Searching point defects in crystals that contain nitrogen for a wanted defect formation energy

This entry follows a search through 12 point defects in crystals that contain nitrogen for a defect formation energy of -2.920 eV, within 0.200 eV. Each candidate is calculated in turn with PBEsol, using VASP. The table below lists the outward shift of the neighbours of each candidate, as found in earlier calculations.

| candidate | crystal structure | defect | mean outward shift of neighbours (Å) |
|---|---|---|---|
| La4B2N5 | C2/m | B vacancy, cell of 32 atoms | 0.28 |
| ZrHfTiN3 | P3m1 | Hf vacancy, cell of 23 atoms | 0.09 |
| Hf2TaNbN4 | P3m1 | Ta-on-Nb antisite, cell of 32 atoms | -0.01 |
| Zr2Hf2C3N | R3m | C-on-N antisite, cell of 32 atoms | -0.01 |
| AlIn5N6 | P3m1 | Al-on-In antisite (site 5 of 5), cell of 36 atoms | -0.21 |
| Ti2CN | Pmmn | C-on-N antisite, cell of 32 atoms | -0.01 |
| ScInN2 | R-3m | N vacancy (next to 3 In and 3 Sc), cell of 31 atoms | 0.03 |
| TiN | NiAs type | N vacancy, cell of 47 atoms | 0.07 |
| Sc5InN6 | C2/m | N vacancy (next to 2 In and 4 Sc), cell of 35 atoms | 0.05 |
| HfMoCN | P-6 | Mo vacancy (3-fold site), cell of 35 atoms | 0.19 |
| Al6GaInN8 | Pm | N vacancy (site 4 of 8), cell of 31 atoms | -0.01 |
| Hf2CN | P4/mmm | N-on-C antisite, cell of 32 atoms | 0.02 |

In earlier results for point defects in crystals that contain nitrogen, the ones with a larger outward shift of the neighbours have mostly had a higher defect formation energy too. We use this to pick the next candidate.

Starting with the C-on-N antisite in Zr2Hf2C3N, we get 2.075 eV.

Since that is too high, we pick the Al-on-In antisite in AlIn5N6, whose outward shift of the neighbours is smaller at -0.21 Å. Its result is -2.793 eV.

So this is the crystal we were looking for.